At which pressure does the Poisson's ratio of NbC (rock salt) reach 0.2341, within 0.0004? Calculations with PBEsol in VASP answer this. At settings other than 0, 2.5, 5 and 7.5 GPa, no runs can be done.

Starting at 0 GPa yields 0.2282. Too low: that was the outcome of the first run, made at the end of the available range. With the search now confined to one side, 2.5 GPa is tried next and gives 0.2311. From the last two results, a straight line suggests roughly 5.1 GPa. The nearest choice is 5 GPa, which gives 0.2339. This falls within the tolerance, so the search for 0.2341 ends with three runs.

Run log, in chronological order:

```
pressure (GPa)  Poisson's ratio
0                        0.2282
2.5                      0.2311
5                        0.2339
```